Among 9 crystals of space group P-3m1 that contain tin, which reaches a lattice parameter a of 4.153 Å to within 0.020 Å? SIESTA calculations with AM05, one candidate at a time, will tell. The candidates and their known mean atomic mass:

| candidate | mean atomic mass (u) |
|---|---|
| GeSn2S3 | 67.7 |
| SiSn | 73.4 |
| Sn3Te2Se | 115.1 |
| Cu5AuSn6 | 102.2 |
| GeSn2Te3 | 115.5 |
| GeSn2Se3 | 91.2 |
| Mg4ZnSnO6 | 31.4 |
| CuAu3Sn4 | 141.2 |
| LiCu3Sn2 | 72.5 |

Guide for the choice: in earlier results for crystals of space group P-3m1 that contain tin, the lattice parameter a was mostly larger where the mean atomic mass was higher.

The calculation for Sn3Te2Se, the first candidate, yields 4.409 Å. The value exceeds the target, so the next candidate has a lower mean atomic mass. GeSn2Se3, at 91.2 u, gives 4.147 Å. It meets the target 4.153 Å, and the search ends with this crystal.